### Finding the biaxial strain in the (0001) plane that gives ScAu2BiO4 (P-3m1) the wanted strain normal to the plane

Calculations with SIESTA 5.4.2 at the AM05 level are employed to determine the biaxial strain in the (0001) plane at which the strain normal to the plane of ScAu2BiO4 (P-3m1) equals -0.543 % within 0.100 %. Only the settings -1.5, -0.75, +0.75 and +1.5 % are accessible to the calculations, which restricts the comparison to these points.

The opening run is made at -1.5 % and returns 1.112 %.

The result so far was too high, and since a crystal that is stretched in a plane usually gets thinner across it, the next run used +0.75 %, which gave -0.547 %.

This lies within the tolerance, and the search ended there.